Among 11 crystals that contain aluminium, one with a minimum direct gap of 2.534 eV within 0.050 eV is searched for. Each candidate is calculated in turn with optB88-vdW using Quantum ESPRESSO. All structures had been relaxed with PBEsol before the values were calculated. The following table gives the mean atomic mass of each candidate, known in advance.

| candidate | structure | mean atomic mass (u) |
|---|---|---|
| AlIn4N5 | C2/m | 55.6 |
| Al3InN4 | Pm | 31.5 |
| Ga3AlN4 | P-43m | 36.5 |
| Al3GaO6 | R3 | 24.7 |
| Y2ScAl2N5 | R3m | 34.7 |
| AlGa2AsP2 | P3m1 | 50.5 |
| AlP | wurtzite | 29.0 |
| GaAl3As4 | Pmm2 | 56.3 |
| Sc2AlN3 | P-3m1 | 26.5 |
| YAlGa2N4 | P-42m | 38.9 |
| ScAl2In2N5 | R3m | 39.9 |

For crystals that contain aluminium, earlier calculations indicate that the minimum direct gap is mostly smaller where the mean atomic mass is higher. Candidates are selected with this in mind.

First, Ga3AlN4 is calculated. Its minimum direct gap is 2.395 eV. This is too low, so a crystal with a lower mean atomic mass is taken next: Y2ScAl2N5, with 34.7 u. It gives 2.534 eV. This matches 2.534 eV within the tolerance, so the search is concluded with this crystal.